To find out which share of In replaced by Ru gives In3AsP2 (Cm) a lattice parameter b of 4.232 Å, within 0.003 Å, we carry out a series of PET-OMat-S calculations in UPET 0.3.1. Calculations are available only at the following settings: 0, 5.56, 8.33 and 16.67 %.

At 0 %, the first run gives 4.262 Å. Starting at the limit of the range, the first run gave too high a value. The remaining settings all lie on one side of it. Of these, 8.33 % comes next. Its run gives 4.231 Å.

Since this agrees with 4.232 Å within the tolerance, the search is complete after two runs. Exactly 4.232 Å would correspond, by interpolation between the runs, to about 8.06 %.